Tuning the biaxial strain in the (0001) plane to reach a chosen volume per atom in Ba3SrNb2O9 (P6_3/mmc)

Which biaxial strain in the (0001) plane brings the volume per atom of Ba3SrNb2O9 (P6_3/mmc) to 16.498 Å³? We accept anything within 0.030 Å³. To find out, we run PBEsol in VASP 6.6.1. The catch is that runs exist for 0, +1, +2 and +3 % and for nothing in between.

We start at 0 %. The result is 16.323 Å³.

The value came out too low. What we know is that stretching a crystal usually gives it more volume. So +1 % is the sensible next step. It gives 16.512 Å³.

This meets the target 16.498 Å³ within the tolerance. No more runs are needed.

Exactly 16.498 Å³ would lie near +0.93 %. That follows from interpolating between the runs.